### Setting the mean nearest-neighbour distance of Al5Cu3 (Pmm2) through the strain along [001] under uniaxial stress

The aim here is to find the strain along [001] under uniaxial stress at which Al5Cu3 (Pmm2) has a mean nearest-neighbour distance of 2.6305 Å, within 0.0010 Å, using PBE calculations in VASP 6.6.1. The permitted settings are fixed at -2.25, -1.5, -0.75 and 0 %, and no other values can be requested.

The search begins with a run at -1.5 %. The result is 2.6236 Å. At this point the result is too low. It is known that stretching a crystal usually moves its atoms apart, so the search moves to 0 %, obtaining 2.6380 Å. Drawing a straight line through the two most recent points suggests about -0.78 %. The closest setting that can be used is -0.75 %, yielding 2.6312 Å. The result is close enough to 2.6305 Å, and the search stops here after three runs.